In this example we had 10 crystals of space group P3m1 and wanted to find one with a density of 7.2 g/cm³, within 0.1 g/cm³. We calculated the density with vdW-DF-cx in SIESTA 5.4.2, one candidate at a time.

The table below lists the mean atomic mass of each candidate, which was already known before the search.

```
candidate	mean atomic mass (u)
SiC	20.05
TiNbSi	56.29
Ta4WN4Cl4	85.04
TaPtSnS6	76.34
TiNbGe	71.13
ZnGeN2	41.51
BiPTe	122.52
Sn2PbSe2S	105.77
TiNbC	50.93
Mo2SeS3	61.18
```

We used a trend seen in earlier results for crystals of space group P3m1: those with a higher mean atomic mass mostly had a higher density. This guided which candidate we picked. We started with Mo2SeS3. Its density was 5.6 g/cm³. The last value was too low, so we looked for a higher mean atomic mass. With 105.77 u, Sn2PbSe2S fit, and it gave 6.5 g/cm³. We were below the target. Following the rule of thumb, we tried BiPTe, whose mean atomic mass of 122.52 u is higher. The result was 7.2 g/cm³. Since this matched the target of 7.2 g/cm³ closely enough, we had found the crystal we wanted.